HfO2 (fluorite): search over pressure for a target shortest interatomic distance

Calculations with r2SCAN in the unnamed code were used to find the pressure that brought the shortest interatomic distance of HfO2 (fluorite) to 2.174 Å, within 0.002 Å. Settings available for the runs: -2, -1, 0, 1.8, 3, 4.2, 7, 9, 15, 18, 30, 45, 50, 60, 75 and 100 GPa. Nothing in between could be run.

The first run, at 0 GPa, gave 2.190 Å.

So far the result was too high. It is known that pressure usually brings the atoms closer together. On that basis 30 GPa was chosen next. It gave 2.125 Å.

A straight line through the last two runs reached the target at about 7.4 GPa. The nearest available setting was 7 GPa, which gave 2.173 Å.

The search ended here, since the result was inside the tolerance. Total: three runs.